## Finding a target electron affinity among films that contain lead

Among 13 films that contain lead, I searched for an electron affinity of 4.0 eV within 0.1 eV, running PBEsol in VASP for one candidate at a time. For reference, here is the band gap of every candidate, taken from earlier calculations:

\begin{tabular}{lrrr}
\hline
candidate & crystal structure & film & band gap (eV) \\
\hline
Pb6TeSe2S3(100) & C2/m & 12.8 Å & 0.85 \\
MgSnPbSe3(11-20) & P3m1 & 6.2 Å & 0.29 \\
SrHf2PbO6(100) & I-42m & 5.7 Å & 3.73 \\
Pb5Se3S2(100) & I4/mmm & 8.5 Å & 1.02 \\
SnPbTeS(11-20) & R3m & 8.6 Å & 0.81 \\
CdPbTeSe(11-20) & P3m1 & 4.6 Å & 1.93 \\
HfPbO3(001) & Pnma & 8.7 Å & 1.92 \\
HgPb3Te3Se(010) & Amm2 & 18.2 Å & 0.45 \\
MgPbSe2(11-20) & R-3m & 4.1 Å & 2.24 \\
CdPb3Te4(100) & C2/m & 14.6 Å & 0.80 \\
PbTe(110) & rock salt & 13.6 Å & 0.70 \\
Pb2Bi2Te5(010) & Cm & 9.5 Å & 0.26 \\
SnPb4Se3S2(11-20) & R-3m & 8.5 Å & 0.82 \\
\hline
\end{tabular}

Previous results for films that contain lead say that a larger band gap mostly means a smaller electron affinity, at least within this group. The search relies on that.

1. The first run, for Pb2Bi2Te5(010), gives 4.5 eV.
2. Too high. Moving to a larger band gap, I ran SnPb4Se3S2(11-20) (band gap 0.82 eV) and got 3.6 eV.
3. From a straight-line estimate the target should lie at a band gap of about 0.57 eV. Next is HgPb3Te3Se(010) (0.45 eV), giving 4.2 eV.
4. A straight line through the last two results puts the target at a band gap of about 0.57 eV. The closest remaining candidate is PbTe(110) (0.70 eV), which gives 4.0 eV.

This crystal meets the target within the tolerance. Total: four runs.